At which shear strain ε_xy does the shortest interatomic distance of Ag (fcc) come to 2.814 Å? The tolerance is 0.003 Å. To answer this, I ran LDA calculations in the unnamed code. Runs are possible only at the following settings: 0, +0.29, +0.57, +0.86, +1.14, +1.43, +1.71 and +2 %.

A first run is made at 0 %. It gives 2.829 Å. A value above the target at the end of the range leaves only one direction open. The run with +1.14 % comes next and gives 2.797 Å. A straight line through the last two runs reaches the target at about +0.53 %. The nearest available setting is +0.57 %. It gives 2.813 Å. The target of 2.814 Å is met within the tolerance. The search took three runs.

All runs are collected in the following table. They appear in the order in which they were done.

```
strain (%)  shortest distance (Å)
0                           2.829
1.14                        2.797
0.57                        2.813
```